Using GPAW and PBEsol, we search for the strain along [111] under uniaxial stress at which GePb (zinc blende) reaches a volume per atom of 31.524 Å³ within 0.030 Å³. Calculations are available only at the following settings: -1.6, -0.8, 0, +0.8 and +1.6 %.

The first run, at +1.6 %, gives 31.678 Å³. Recall that stretching a crystal usually gives it more volume. The value so far being too high, the next run takes 0 %, and the result is 31.388 Å³. The linear estimate from the last two runs is about +0.75 %. Taking the nearest setting, +0.8 %, we find 31.532 Å³. We have reached the target of 31.524 Å³ within the tolerance, so we stop.

All of the runs discussed in the steps above are summarised in the table that follows, in the order they were made.

```
strain (%),volume per atom (Å³)
1.6,31.678
0,31.388
0.8,31.532
```